# Screening films that contain gallium for a target ionisation energy

Target: an ionisation energy of 8.4 eV, within 0.1 eV, among 12 films that contain gallium. Each candidate is calculated in turn using HSE06@PBE in GPAW. Structures come from an earlier relaxation with LDA. The table sets out the band gap of every candidate, as known from earlier calculations.

| candidate | crystal structure | film | band gap (eV) |
|---|---|---|---|
| GaAlN2(11-20) | P3m1 | 4.7 Å | 2.88 |
| Al2GaP3(11-20) | P3m1 | 5.8 Å | 1.15 |
| Ga3AlN4(010) | Cm | 4.7 Å | 2.76 |
| AlGaO3(11-20) | R3c | 9.7 Å | 4.12 |
| GaIn2AsP2(010) | Imm2 | 12.2 Å | 1.69 |
| GaIn2P3(100) | Imm2 | 4.0 Å | 2.43 |
| Al2Ga3P5(010) | Cm | 5.7 Å | 1.12 |
| Al2GaInO6(10-10) | P-3m1 | 10.9 Å | 3.38 |
| GaAlAs2(010) | Cm | 6.0 Å | 1.52 |
| BeGaAgS3(100) | P-1 | 14.6 Å | 1.64 |
| AlGaInAs3(11-20) | – | 8 Å, As at the surface | 1.69 |
| AlGaInN3(001) | P2_1 | 9.8 Å | 2.91 |

Earlier results suggest that, within films that contain gallium, the ionisation energy is mostly higher where the band gap is larger. This informs the next choice.

1. A first calculation, for Al2GaInO6(10-10), gives 7.1 eV.
2. Too low, so the search moves to a larger band gap and takes AlGaO3(11-20), with 4.12 eV. The result is 8.4 eV.

That matches the target of 8.4 eV within the tolerance, so this is the crystal looked for, found after two runs.